Using revPBE in FLEUR, we search for the pressure at which the minimum direct gap of Al2GaInN4 (P4/mmm) equals 2.729 eV within 0.020 eV. The structures used here come from an earlier relaxation with PBEsol. You can only run the calculation at the following settings: 0, 2, 4 and 8 GPa.

Our first run is at 0 GPa. The result is 2.423 eV.

Our first run sat at the end of the range of settings, and its value came out too low. Only settings on one side remain, so we try 2 GPa next, which gives 2.504 eV.

Fitting a straight line through the last two runs gives about 7.6 GPa for the target. The next run is therefore at 8 GPa, the nearest available setting, and gives 2.730 eV.

The result is within the tolerance, and the search is finished after three runs.